At which biaxial strain in the (001) plane does the density of Ba2BiSbO6 (Fm-3m) reach 7.11 g/cm³, within 0.02 g/cm³? PBEsol+D3 calculations in SIESTA answer this. Calculations are available only at -1.2, 0, +1.2 and +2.4 %.

Starting at 0 %, the run gives 7.37 g/cm³. The last result is too high. As stretching a crystal usually lowers its density, the next candidate is +1.2 %, whose run gives 7.23 g/cm³. A linear estimate through the last two points gives about +2.2 %, so the next run is at +2.4 %. It yields 7.10 g/cm³. The run at +2.4 % gives 7.10 g/cm³, which meets the target of 7.11 g/cm³.